The question for ZrSnSe4 (I-4) is which biaxial strain in the (110) plane gives a band gap of 0.698 eV within 0.006 eV. Runs with PBEsol in GPAW 26.7.0 settle it. The setting can take the values 0, +1.5, +3 and +4.5 %, and runs at intermediate settings are not possible.

Starting from 0 %, the calculation returns 0.823 eV. Run one was made at the edge of the available settings. Its value was too high, which leaves settings on one side only. Setting +1.5 % comes next and gives 0.801 eV. The change was in the right direction but too small. The next run, at +4.5 %, yields 0.701 eV. This is within the tolerance, so the search stops here.